### Finding the biaxial strain in the (100) plane at which Zr5CN4 (C2/m) reaches a given density

We wish to determine the biaxial strain in the (100) plane for which Zr5CN4 (C2/m) has a density of 7.11 g/cm³, allowing a tolerance of 0.01 g/cm³. Each trial is a calculation with PBEsol, carried out in Quantum ESPRESSO. Runs may be carried out at -0.8, 0, +0.8 and +1.6 %, and at no other settings.

We begin at 0 %, which yields 7.26 g/cm³. As the value found so far is too high and stretching a crystal usually lowers its density, the search continues with +1.6 %. The result at this setting is 7.11 g/cm³. This agrees with the target within the tolerance, and the search concludes.